Runs with LDA in CP2K search for the pressure that brings the minimum direct gap of Sn3SeS5 (P3m1) to 1.178 eV, within 0.005 eV. At 0, 0.5, 1 and 1.5 GPa a run is possible, and at no other setting.

The first run, at 1 GPa, gives 1.098 eV. That is too low. One run cannot show which way to go, so a second one follows at 1.5 GPa. It gives 1.072 eV.

The step made things worse. So the next run goes the opposite way, to 0 GPa, and returns 1.176 eV. Close enough to 1.178 eV. The search stops after three runs.